The question is which pressure brings the c-axis product of resistivity and mean free path of YC2 (I4/mmm) to 7.99 ×10⁻¹⁶ Ω m² within 0.01 ×10⁻¹⁶ Ω m². I calculate this with PBEsol in the unnamed plane-wave code. I can give results for 0, 3, 6 and 12 GPa only, since these are the settings at which runs are possible.

Starting at 0 GPa, I get 8.02 ×10⁻¹⁶ Ω m². At the extreme setting used first, the computed value is too high. The remaining settings lie on a single side, and 6 GPa is taken next. It gives 7.87 ×10⁻¹⁶ Ω m². The runs at 0 GPa and 6 GPa lie on either side of the target, so I go to 3 GPa between them and obtain 7.99 ×10⁻¹⁶ Ω m². This falls within the tolerance, so I ended the search.